### Data on PbSe (rock salt): share of Pb replaced by Ge and the resulting lattice parameter a

This section records a search for the share of Pb replaced by Ge that brings the lattice parameter a of PbSe (rock salt) to 6.1142 Å, with a tolerance of 0.0300 Å. All runs use PET-OMAD-S in UPET. Calculations are available only at the following settings: 0, 25, 50, 75 and 100 %.

A first calculation at 50 % gives 5.8751 Å.

The value is too low. As a single run gives no direction, a second is made at 25 %, giving 5.9940 Å.

The change was in the right direction but too small. Going on to 0 % gives 6.1045 Å.

That is close enough to 6.1142 Å, and no further runs are made. In total three runs were needed.